The goal is a mean nearest-neighbour distance of 2.833 Å for AgAu (Pm), give or take 0.001 Å. The question is what shear strain between [010] and [001] gets there. We use EAM calculations in LAMMPS to find out. Runs were possible at a fixed set of settings only. These were 0, +0.75, +1.5 and +2.25 %.

We start at 0 %. The result is 2.842 Å. The search began at an extreme setting. The result came out too high. Only settings on one side can bring it down, so +0.75 % is next. The new value is 2.839 Å. A straight line through the last two runs hits the target at about +2.25 %. The nearest available setting is +2.25 %. It gives 2.833 Å. The target is reached, and the search ends after three runs.